Target: a band gap of 0.36 eV for TiSn3Se4S4 (C2/m), with a tolerance of 0.01 eV. We vary the strain along [001] under uniaxial stress and calculate each case with r2SCAN in VASP. The settings we can actually compute are -1.2, 0, +1.2 and +2.4 %, and no others.

We start at 0 % and get 0.29 eV. The value falls short, but one run gives no direction. At −1.2 % we get 0.18 eV. Drawing a line through the last two points puts the target near +0.8 %. We take +1.2 %, the closest option, and get 0.36 eV. That is within the tolerance, so the search stops here.